Target strain normal to the plane of Ta2O5 (Pmmn) and the corresponding biaxial strain in the (100) plane

This memo sets out a search for the biaxial strain in the (100) plane giving Ta2O5 (Pmmn) a strain normal to the plane of 0.759 % within 0.100 %, using PBEsol calculations in VASP. Only the settings -2, -1, +1 and +2 % are available for calculation.

The first run, at +2 %, gives -1.542 %. The result stands too low, and a crystal that is stretched in a plane usually gets thinner across it. On that basis -1 % is chosen next and gives 0.708 %. The result is within tolerance of the target of 0.759 %, and the search closes here.